Objective: a density of 8.58 g/cm³ ± 0.01 g/cm³ for CoNi3Ge4 (Pm), reached by adjusting the biaxial strain in the (001) plane. Method: PBEsol, run in SIESTA 5.4.2. Only -3.6, -2.4, -1.2 and 0 % are available as settings for the runs.

The initial calculation is made at −2.4 % and returns 8.52 g/cm³.

Status: the value is too low. It is known that stretching a crystal usually lowers its density. Setting −3.6 % lies on the side this indicates, and its result is 8.58 g/cm³. This is within tolerance of the target, and the search ends.